Calculations with PBE in VASP 6.6.1 were run on one candidate at a time to find which of 11 crystals of space group P-3m1 had a maximum zone-centre phonon frequency without LO shift of 387 cm⁻¹, within 20 cm⁻¹. The following values of volume per atom, one per candidate, came from earlier calculations.

| candidate | volume per atom (Å³) |
|---|---|
| CsTlI2 | 52.49 |
| HfTi2C3 | 10.99 |
| Si2Ge | 21.39 |
| Ta2VC3 | 10.54 |
| Ag2Sn3 | 25.26 |
| SrCd2As2 | 26.49 |
| KAgBr2 | 30.45 |
| La2SeO2 | 20.90 |
| NaLiTa2O4 | 10.45 |
| HfTi2N3 | 10.34 |
| Na2LiF3 | 11.39 |

For crystals of space group P-3m1, earlier results indicated that maximum zone-centre phonon frequency without LO shift mostly fell as volume per atom rose, with a larger volume per atom giving a lower maximum zone-centre phonon frequency without LO shift. Candidates were chosen accordingly.

The first candidate was SrCd2As2, with a maximum zone-centre phonon frequency without LO shift of 157 cm⁻¹.

Being too low, the value called for a crystal with a smaller volume per atom. Na2LiF3, at 11.39 Å³, was chosen and gave 475 cm⁻¹.

The result was above the target, so the next candidate had a larger volume per atom. This was La2SeO2 (20.90 Å³), which gave 374 cm⁻¹.

This crystal met the tolerance, and the search ended with it. In total, three runs were made.